We search for the strain along [0001] under uniaxial stress that brings the uniaxial stress of CrSe (wurtzite) to -0.123 GPa ± 0.010 GPa, using PBE in VASP. Calculations are available only at -2, -1, +1 and +2 %.

The search begins at -2 %, with a result of -0.149 GPa.
The current value is too low. It is known that more stretching needs more tensile stress. Accordingly, -1 % comes next and yields -0.124 GPa.
This is within the tolerance, so the search ends after two runs.